Calculations at the PBEsol level with Quantum ESPRESSO 7.5 were used to find the biaxial strain in the (10-10) plane for which the maximum zone-centre phonon frequency without LO shift of CdS (wurtzite) equals 299.2 cm⁻¹ to within 0.8 cm⁻¹. No runs are possible at settings other than -2, -1, 0, +1 and +2 %.

A first run at 0 % gave 295.5 cm⁻¹. The value was too low. To establish the direction of the change, a further run was carried out at -2 %, which gave 302.2 cm⁻¹. The target is reached at about -1.1 % according to a straight line through the last two results. At -1 %, the closest available setting, 299.1 cm⁻¹ was found. With this value, the target is reproduced within the tolerance, and the search was terminated.